Searching crystals of two elements for a given maximum zone-centre phonon frequency without LO shift

The task is to find, among 11 crystals of two elements, one with a maximum zone-centre phonon frequency without LO shift of 355 cm⁻¹ ± 20 cm⁻¹. The candidates are calculated one after another with RPBE+D3 in VASP 6.6.1. The volume per atom of each candidate is known from earlier calculations and is listed below.

```
candidate,structure,volume per atom (Å³)
LiBr,NiAs type,21.0
GaP,zinc blende,20.6
LiI,NiAs type,27.1
AlP,wurtzite,20.6
SiC,P6_3mc,10.4
Li2Te,antifluorite,22.3
GaN,zinc blende,11.7
CdSe,wurtzite,29.3
GaAs,zinc blende,23.4
CdTe,wurtzite,35.8
AlN,wurtzite,10.5
```

For crystals of two elements, earlier results suggest that a larger volume per atom usually comes with a lower maximum zone-centre phonon frequency without LO shift, so the choice follows that trend.

1. For Li2Te, chosen first, the result is 303 cm⁻¹.
2. A candidate with a smaller volume per atom should bring the value up. The next one is GaP, whose volume per atom is 20.6 Å³, and it gives 348 cm⁻¹.

The search ends here after two runs: this crystal meets the target.